### Selecting a crystal from crystals of space group P3m1 by its effective hole mass

Among 9 crystals of space group P3m1, I look for one whose effective hole mass is 0.31 mₑ within 0.02 mₑ. Each candidate gets its own LDA calculation in VASP 6.6.1.

From earlier calculations I already have the minimum direct gap for every candidate:

```
candidate  minimum direct gap (eV)
HfCdN2                       1.292
AlGaBN3                      3.616
ZnCd5Te6                     0.641
ScAl4GaN6                    2.970
Mg2ZnCdO4                    0.977
Al4TeSe2S                    1.233
Si7SnC8                      2.276
TiSiC2                       0.991
BeCdSeS                      1.817
```

In earlier results for crystals of space group P3m1, the effective hole mass was mostly larger when the minimum direct gap was larger. This guides the search. My first run is for ZnCd5Te6, and the result is 0.16 mₑ. The result is below the target. Next is Al4TeSe2S, with a larger minimum direct gap of 1.233 eV, which gives 0.30 mₑ. That matches the target of 0.31 mₑ within the tolerance, and I stop after two runs.